The task is to find which of 13 crystals of space group Pbam has a band gap of 6.45 eV, within 0.20 eV. The band gap is computed with HSE06@PBE in GPAW, one candidate at a time. Keep in mind that the geometries come from an earlier relaxation with r2SCAN.

Each candidate's mean atomic mass is known beforehand and appears in the table below.

\begin{tabular}{lr}
\hline
candidate & mean atomic mass (u) \\
\hline
Nb2Pd3Se8 & 87.45 \\
Ta2O5 & 63.13 \\
Ca2SnO4 & 37.55 \\
Ca2HfO4 & 46.09 \\
PbZrO3 & 69.28 \\
Ba2PbO4 & 77.98 \\
Ca2GeO4 & 30.97 \\
Ca2PbO4 & 50.19 \\
Zn2SnO4 & 44.78 \\
Mg2SiO4 & 20.10 \\
Nb2O5 & 37.97 \\
Sr2PbO4 & 63.78 \\
Ca5Ga2As6 & 60.72 \\
\hline
\end{tabular}

Among crystals of space group Pbam, a higher mean atomic mass has mostly gone with a smaller band gap in earlier results, and this guides which candidate to try next.

The first candidate is Nb2Pd3Se8, and its band gap comes out at 1.05 eV.

Too low. We move to a crystal with a lower mean atomic mass, namely Ca2GeO4 (30.97 u), which gives 4.54 eV.

Since the value is too low, the next choice is Mg2SiO4, whose mean atomic mass of 20.10 u is lower. It yields 6.58 eV.

That meets the requirement, and this crystal is the one the search was after. The search took three runs.